**The mean nearest-neighbour distance of crystals that contain silver: locating a target value**

The task is to find, among 12 crystals that contain silver, a crystal whose mean nearest-neighbour distance is 2.99 Å. A deviation of 0.04 Å is allowed. The calculations use SevenNet-l3i5 in SevenNet, one crystal after another.

The table lists the known mean atomic mass of each candidate.

| candidate | mean atomic mass (u) |
|---|---|
| AlInAg2O4 (P1) | 53 |
| AgAuSn8 (C222) | 125 |
| ZrNi4Ag (F-43m) | 72 |
| Al2Cu5Ag (Amm2) | 60 |
| NiAg2Pd (Pmmm) | 95 |
| AgPt (R-3m) | 151 |
| TaNbAg2O6 (C2) | 59 |
| ZnAg3 (Cu3Au type) | 97 |
| Co4Cu3Ag (I4/mmm) | 67 |
| SrAg4Bi2 (R-3m) | 134 |
| Ag2Au7 (P-31m) | 177 |
| Ag2AuAsO4 (I-42m) | 69 |

For crystals that contain silver, earlier results link the two properties: a higher mean atomic mass mostly comes with a larger mean nearest-neighbour distance. This tells us which candidate to try.

Start with ZrNi4Ag. Its mean nearest-neighbour distance is 2.55 Å. Too low. We move to a higher mean atomic mass and choose AgAuSn8 (125 u). This gives 2.92 Å. By a linear estimate, the target needs a mean atomic mass of about 135 u. The nearest crystal left is SrAg4Bi2, with 134 u. Its value is 2.99 Å. This matches the target of 2.99 Å, so this crystal is the answer.